Calculations with PBE+D4 in CP2K are used to search 9 crystals that contain zinc for a band gap of 0.98 eV, within 0.04 eV. One candidate is calculated at a time. The geometries were taken from an earlier relaxation with PBEsol. The mean atomic masses of the candidates are known beforehand and are tabulated below.

| candidate | structure | mean atomic mass (u) |
|---|---|---|
| CdZnS2 | R3m | 60.48 |
| Zn4Te2SeS | C2 | 78.47 |
| Zn2HgTe3 | P3m1 | 119.02 |
| ZnHgSeS | R3m | 94.25 |
| Rb2MgZnF6 | P4/mmm | 37.46 |
| ZnCdTe2 | R3m | 108.25 |
| MgZn2CdO4 | P3m1 | 41.43 |
| Zn4Te2SeS | Amm2 | 78.47 |
| Ba2ZnSb2 | Ibam | 116.71 |

For crystals that contain zinc, earlier results indicate that the band gap is mostly smaller where the mean atomic mass is higher. This trend is used to select the next candidate.

For ZnCdTe2, the first candidate, the calculated band gap is 0.77 eV. With the result too low, a candidate with a lower mean atomic mass is selected, namely ZnHgSeS at 94.25 u. It yields 0.26 eV. The value for ZnHgSeS departs from the target in the direction opposite to that expected. Factors other than the mean atomic mass are therefore involved. The search is continued. To raise the result, the next crystal has a lower mean atomic mass: Zn4Te2SeS (Amm2), at 78.47 u. Its calculation gives 0.94 eV. The search is therefore complete, with this crystal as the result after three runs.